**The work function of films that contain zinc compared with a target value**

A crystal with a work function of 4.07 eV, to within 0.06 eV, is to be found among 15 films that contain zinc. Each candidate is calculated in turn with PBEsol in VASP 6.6.1.

The following table lists the candidates together with their mean nearest-neighbour distance, taken from earlier calculations.

| candidate | crystal structure | film | mean nearest-neighbour distance (Å) |
|---|---|---|---|
| BaNa2Zn6Sn6(100) | – | 7 Å, Na at the surface | 2.8390 |
| GdZnSi(11-20) | P-6m2 | 4.1 Å | 2.5869 |
| CaMnZn2(100) | P4/nmm | 8.1 Å | 2.4946 |
| ZnCuTe2(11-20) | P3m1 | 6.2 Å | 2.5181 |
| ZnCuO2(11-20) | P3m1 | 8.0 Å | 1.8919 |
| Mg3ZnCu2O6(100) | – | 13 Å, Cu at the surface | 2.1049 |
| Zn2NiO3(110) | – | 9 Å, Ni at the surface | 2.0143 |
| ZnCu(110) | CsCl type | 10.3 Å | 2.5032 |
| Hf2ZnRe(110) | Heusler | 4.6 Å | 2.6573 |
| Sr3CaZn2P3Br3(110) | – | 9 Å, Zn at the surface | 2.9250 |
| ZnGaNi2(110) | P4/mmm | 10.1 Å | 2.4316 |
| ZnCoTe2(10-10) | P-3m1 | 10.9 Å | 2.5793 |
| Zn2GaNi4Pb(110) | – | 8 Å, Pb at the surface | 2.4387 |
| ZnNi2Cu(110) | Heusler | 8.0 Å | 2.4167 |
| Zn4Ni3Ag(010) | Cmmm | 6.0 Å | 2.4466 |

Among films that contain zinc, a larger mean nearest-neighbour distance has mostly been found together with a smaller work function in earlier results, and the selection was guided accordingly.

For the first candidate, Zn2NiO3(110), a value of 5.45 eV is found.

The last value lies above the target. Moving to a larger mean nearest-neighbour distance, ZnCoTe2(10-10) (2.5793 Å) is calculated, and 4.71 eV is obtained.

Since the value is too high, a candidate with a larger mean nearest-neighbour distance is chosen. BaNa2Zn6Sn6(100) (2.8390 Å) gives 4.24 eV.

With the result too high, Sr3CaZn2P3Br3(110) is taken next, as its mean nearest-neighbour distance of 2.9250 Å is larger. It gives 4.08 eV.

The target of 4.07 eV is matched within the tolerance by this crystal, and the search was closed after four runs.